SrSnO3 (cubic perovskite): setting the minimum direct gap by strain along [111] under uniaxial stress

At which strain along [111] under uniaxial stress does the minimum direct gap of SrSnO3 (cubic perovskite) reach 1.645 eV, within 0.003 eV? Calculations with PBEsol in CP2K 2026.2 answer this. At settings other than -2, -1, 0, +1 and +2 %, no runs can be done.

Starting at 0 % yields 1.632 eV. One point cannot show which way raises the value, so a second run is made at -1 %: 1.645 eV. The target of 1.645 eV is met within the tolerance, and the search is complete after two runs.